Using PBEsol in CP2K 2026.2, we search for the pressure at which HfTi2NiSi4 (Pm) has a lattice parameter b of 3.7832 Å, to within 0.0060 Å. Calculations are available only at 0, 5, 10, 15 and 20 GPa.

The first run, at 0 GPa, gives 3.7398 Å. Starting from an extreme setting, the first run fell short of the target. With one side of the range excluded, 5 GPa was chosen next and gave 3.7833 Å. The result meets the target of 3.7832 Å within the tolerance, ending the search after two runs. By interpolating between the runs, we estimate that exactly 3.7832 Å corresponds to about 4.99 GPa.